# Selection of films that contain nickel by electron affinity

This memo describes a search among 10 films that contain nickel for one with an electron affinity of 3.64 eV, within 0.08 eV. Candidates are calculated one by one with r2SCAN in VASP. Earlier calculations provide the mean nearest-neighbour distance for each candidate. These values are given in the following table.

| candidate | crystal structure | film | mean nearest-neighbour distance (Å) |
|---|---|---|---|
| La2ZnNiO6(11-20) | R-3 | 11.0 Å | 1.9798 |
| MgNiO2(001) | – | 8 Å, Ni at the surface | 2.0615 |
| NiTeSe(11-20) | P3m1 | 3.7 Å | 2.3633 |
| CaZrNi2Sb2(11-20) | R3m | 8.7 Å | 2.5583 |
| HfNiSn(110) | half-Heusler | 4.3 Å | 2.4637 |
| KMgNiIO6(11-20) | P312 | 5.2 Å | 1.9562 |
| NiSi2P3(100) | Imm2 | 7.0 Å | 2.2028 |
| BaNiF4(010) | Cmc2_1 | 21.6 Å | 2.0873 |
| NaNiO2(100) | C2/m | 7.5 Å | 1.9704 |
| ScNiSb(110) | half-Heusler | 8.5 Å | 2.5301 |

Within films that contain nickel, earlier results show a smaller electron affinity for most of those with a larger mean nearest-neighbour distance. This serves as a guide in choosing among the candidates.

1. For NaNiO2(100), the first candidate, the calculated electron affinity is 5.56 eV.
2. With the result too high, a candidate with a larger mean nearest-neighbour distance is selected, namely HfNiSn(110) at 2.4637 Å. It yields 3.78 eV.
3. A linear estimate from the last two results places the target near a mean nearest-neighbour distance of 2.5025 Å. The closest remaining candidate is ScNiSb(110), at 2.5301 Å. Its result is 3.69 eV.

The crystal sought has thus been found after three runs.